Searching sheets that contain selenium for a chosen ionisation energy

Among 8 sheets that contain selenium, which has an ionisation energy of 5.900 eV? We accept a deviation of 0.050 eV. The ionisation energy comes from r2SCAN+rVV10 calculations in the unnamed plane-wave code, one candidate at a time. PBE+D3(BJ) was used for the relaxation that preceded these calculations.

Each candidate's band gap, taken from earlier calculations:

```json
[
  {"candidate": "Ga3Te2Se", "form": "2 layers", "band gap (eV)": 1.61},
  {"candidate": "Re3Se4Cl", "form": "single layer", "band gap (eV)": 1.32},
  {"candidate": "BiSbTe2Se", "form": "2 layers", "band gap (eV)": 0.69},
  {"candidate": "Ga3SeS2", "form": "single layer", "band gap (eV)": 2.67},
  {"candidate": "InSe", "form": "2 layers", "band gap (eV)": 1.42},
  {"candidate": "Sb2Se3", "form": "4 layers", "band gap (eV)": 0.97},
  {"candidate": "Zr3HfSe8", "form": "3 layers", "band gap (eV)": 0.53},
  {"candidate": "Hf4Se3S5", "form": "3 layers", "band gap (eV)": 1.02}
]
```

In sheets that contain selenium, a larger band gap tends to come with a higher ionisation energy. Earlier results show this, and it steers the next pick.

We start with Ga3SeS2, which gives 6.369 eV.

Since the value is too high, the next candidate has a smaller band gap. That is InSe, with 1.42 eV. Its result is 5.931 eV.

The target was 5.900 eV, and this crystal meets it. We stop after two runs.